There are 14 crystals that contain tin to choose from, and the goal is an effective hole mass of 1.8 mₑ within 0.1 mₑ. Candidates are calculated in turn with PBE in VASP 6.6.1. Earlier calculations already provide the minimum direct gap of all candidates:

\begin{tabular}{lrr}
\hline
candidate & structure & minimum direct gap (eV) \\
\hline
Hf5SnN8 & F-43m & 0.909 \\
TiSnS4 & I-4m2 & 0.500 \\
ZrTiSn2O8 & I-4 & 2.414 \\
ZnSn5Se5S & Pm & 1.048 \\
GaInSn2O6 & R3 & 1.489 \\
SrSnSe2 & R-3m & 1.075 \\
Mg2Sn3O8 & P6\_3mc & 1.956 \\
Sr3Zr2SnO9 & P4/mmm & 3.054 \\
CaSnSe2 & R-3m & 0.961 \\
Mg2SiSnP4 & C2 & 1.624 \\
Cs2Sn2Br3Cl3 & P4mm & 0.701 \\
ZrSiSn2O8 & C2/m & 2.147 \\
ZrHfSn2O8 & Cmm2 & 2.420 \\
SiGe2SnO8 & C2 & 2.842 \\
\hline
\end{tabular}

The choice follows a trend seen in earlier results for crystals that contain tin: those with a larger minimum direct gap mostly have a larger effective hole mass as well.

Starting with Hf5SnN8, the calculated effective hole mass is 0.6 mₑ.

Too low. The next candidate is Mg2SiSnP4, whose minimum direct gap is larger at 1.624 eV, and it gives 0.3 mₑ.

Against the rule of thumb, Mg2SiSnP4 took the value further from the target. Clearly the minimum direct gap does not decide everything, and the search continues. To bring the value up, the next candidate has a larger minimum direct gap: SiGe2SnO8 (2.842 eV). The result is 3.7 mₑ.

The straight line through the two most recent results crosses the target at a minimum direct gap of about 2.161 eV. ZrSiSn2O8, at 2.147 eV, is the closest candidate left and gives 1.8 mₑ.

The value is acceptably close to 1.8 mₑ, which makes this crystal the answer.